Calculations with PBE in Quantum ESPRESSO are used to find the biaxial strain in the (001) plane at which Pb3SeS2 (I4/mmm) has a mean nearest-neighbour distance of 2.9837 Å, to within 0.0005 Å. At settings other than 0, +0.8, +1.6 and +2.4 %, no runs could be done.

A first run at 0 % results in 2.9931 Å. With the first run at the limit of the range and its value too high, only the settings on the far side were left to try. +1.6 % came next and gave 2.9900 Å. Going in the same direction, the next run is at +2.4 %, since the last step was not large enough. The result is 2.9835 Å. The result lies close enough to 2.9837 Å to count as a match, and the search stopped here. Exactly 2.9837 Å would lie at about +2.375 %, based on interpolation between the runs.